**Search over strain along [110] under uniaxial stress for a target band gap of ZnS (zinc blende)**

The question addressed was at what strain along [110] under uniaxial stress the band gap of ZnS (zinc blende) would be 1.855 eV, with a tolerance of 0.007 eV. It was answered by a series of WC calculations in FLEUR MaX-R8.1. The crystal structures had been relaxed beforehand with r2SCAN. Runs were possible only at the following settings: 0, +1, +2 and +3 %.

At 0 %, the initial calculation yielded 1.984 eV. Because the opening run sat at an extreme of the range and its result exceeded the target, the search continued from the one side left open. Setting +2 % was tried next and yielded 1.896 eV.

A straight line through the last two results reached the target at about +2.9 %. The nearest available setting was +3 %, which gave 1.852 eV. The value was within the tolerance, so the search concluded after three runs.

The following table records every run in the sequence in which it was carried out.

```
strain (%)  band gap (eV)
0                   1.984
2                   1.896
3                   1.852
```